### Controlling the volume per atom of CdTe (wurtzite) through the share of Te replaced by Se

The question is at which share of Te replaced by Se the volume per atom of CdTe (wurtzite) reaches 29.699 Å³, within 0.300 Å³. Calculations with PET-OMat-S in UPET provide the answer. Only the settings 0, 25, 50, 75 and 100 % can be examined, as the runs are restricted to these values.

A first run at 25 % produces 34.667 Å³. Since the value exceeds the target and one run gives no indication of direction, the next calculation is placed at 75 %, yielding 31.438 Å³. Since the change was in the right direction but too small, a run at 100 % follows, which gives 29.895 Å³. After three runs, the setting 100 % gives 29.895 Å³, which satisfies the target.